**Finding the pressure that gives Cu3Sn (Pmmn) the wanted lattice parameter c**

The question addressed here is at which pressure the lattice parameter c of Cu3Sn (Pmmn) reaches 4.7527 Å, within 0.0080 Å, and calculations with VASP at the PBE level are used to answer it. It should be kept in mind that the available settings are limited to 0, 3, 6 and 9 GPa.

At 0 GPa, the initial calculation yields 4.9137 Å. The result so far was too high, and since pressure usually shortens the lattice parameters, the next run used 3 GPa, which gave 4.8509 Å. Linear estimation from the two most recent results places the target near 7.7 GPa. The closest setting on offer is 9 GPa, where the result is 4.7504 Å. As this result falls within the tolerance around the target of 4.7527 Å, the search stopped at this point.